A search by electron affinity among films with (010) faces that contain phosphorus

Target: an electron affinity of 4.6 eV, within 0.1 eV. Candidates: 11 films with (010) faces that contain phosphorus. Method: HSE06@PBE in GPAW 26.7.0, one calculation at a time. A relaxation with r2SCAN preceded these calculations.

We start from known values. Earlier calculations give the following band gap for the candidates:

```
candidate          crystal structure    film  band gap (eV)
ZnSiAsP(010)                      Cc   7.7 Å            1.4
Al6SbAs3P2(010)                   Cm  18.2 Å            2.0
Al2GaInSb2P2(010)                 Cm   4.1 Å            2.3
Al3AsPN(010)                    Imm2   7.4 Å            1.5
ZnSnAsP(010)                      Cc  12.2 Å            1.1
CdP2(010)                     Pna2_1  11.0 Å            1.5
GaIn3P4(010)                      Cm   4.1 Å            2.7
AlIn2As2P(010)                  Imm2  12.5 Å            1.7
AlGa3P2N2(010)                    Cm   5.3 Å            1.9
AlGa2As2P(010)                    Cm   5.9 Å            1.0
AlGaInP3(010)                     Cm   5.9 Å            1.3
```

The choice rests on earlier results for films with (010) faces that contain phosphorus. In these, the electron affinity mostly falls as the band gap rises.

1. First candidate: Al3AsPN(010), giving 3.7 eV.
2. The value falls short. The choice moves to a smaller band gap: ZnSnAsP(010), at 1.1 eV. It gives 4.2 eV.
3. The result is below the target. So the next pick is AlGa2As2P(010), with a smaller band gap of 1.0 eV. It gives 4.7 eV.

This is the crystal that was sought.